## Tuning the lattice parameter c of GeSn4C3 (P3m1) by pressure

Calculations with rev-vdW-DF2 in VASP are used to find the pressure that gives GeSn4C3 (P3m1) a lattice parameter c of 12.5614 Å, with a tolerance of 0.0200 Å. Runs are available at 0, 2, 4 and 8 GPa and at no intermediate or further settings.

Starting at 4 GPa, the calculated value is 12.6203 Å. It is known that pressure usually shortens the lattice parameters. With the current value too high, this points to 8 GPa as the next setting. The run gave 12.5105 Å. The target of 12.5614 Å lies between the results for 4 GPa and 8 GPa, which are neighbouring settings, but neither result is within the tolerance. The closest is 8 GPa, with 12.5105 Å. A straight line between the two results reaches the target at about 6.1 GPa.